## Dependence of the transverse strain of In8Te3SeS4 (Cmm2) on the strain along [001] under uniaxial stress

To determine the strain along [001] under uniaxial stress at which In8Te3SeS4 (Cmm2) attains a transverse strain of -0.104 %, within 0.030 %, a series of PBEsol calculations was carried out in VASP. Calculations are available only at -1.5, -0.75, +0.75 and +1.5 %, so the search is confined to these settings.

The first calculation, at -0.75 %, gives 0.152 %. It is known that a crystal that is stretched in one direction usually shrinks across it. As the result so far was too high, the search continued with +0.75 %, yielding -0.123 %.

This lies within the tolerance, and the search ended there. An interpolation between the calculated points places an exact value of -0.104 % near +0.646 %.